The aim was to find the strain along [0001] under uniaxial stress at which the volume per atom of In5As2P3 (R3m) came to 27.80 Å³, within 0.01 Å³. The runs used SevenNet-0 in SevenNet. Only a fixed set of settings was available for the simulations: 0, +0.5, +1 and +1.5 %.

Starting at 0 %, the calculation returned 27.60 Å³. The value so far was too low. Since stretching a crystal usually gives it more volume, the next run used +0.5 %, which gave 27.67 Å³. According to a linear estimate from the last two points, the target lay at about +1.43 %. The run at +1.5 %, the nearest setting, gave 27.81 Å³. That settled it. The result lay within the tolerance, and three runs had been enough.